### Search among films with (110) faces for a given ionisation energy

Of 11 films with (110) faces, one is sought whose ionisation energy comes to 4.931 eV, within 0.080 eV. Each candidate is calculated in turn with PBE in CP2K 2026.2. Structural relaxation preceded these calculations and used PBEsol.

The following table lists the band gap for every candidate, taken from earlier calculations.

| candidate | crystal structure | film | band gap (eV) |
|---|---|---|---|
| ZrHfO4(110) | I4_1/a | 7.1 Å | 3.6 |
| Mg2P2O7(110) | C2/m | 10.0 Å | 4.9 |
| AlN(110) | zinc blende | 4.6 Å | 1.6 |
| Cs2TiBr2Cl4(110) | Imm2 | 12.0 Å | 1.8 |
| MgO(110) | – | 10 Å, Mg at the surface | 2.0 |
| BP(110) | zinc blende | 16.0 Å | 0.4 |
| GeSe2(110) | I-42d | 12.2 Å | 1.4 |
| LaH3(110) | Fm-3m | 9.7 Å | 0.2 |
| Pb5TeS4(110) | I4/m | 6.7 Å | 0.8 |
| MgSiN2(110) | I-42d | 9.8 Å | 2.7 |
| YSc4AlN6(110) | – | 9 Å, Al at the surface | 0.3 |

For films with (110) faces, earlier results link a larger band gap to a higher ionisation energy in most cases. The choice of the next candidate follows this trend. The first candidate is YSc4AlN6(110), with an ionisation energy of 4.062 eV. The value is too low. With a larger band gap of 1.4 eV, GeSe2(110) is next and gives 5.879 eV. The last two results, joined by a straight line, call for a band gap near 0.8 eV. Among those left, Pb5TeS4(110) (0.8 eV) is closest. It gives 4.163 eV. No untried candidate has a band gap between 0.8 eV and 1.4 eV, the range in which the results and the search rule place the wanted crystal. The search therefore stops without a find. Of the crystals computed, Pb5TeS4(110) came closest, at 4.163 eV.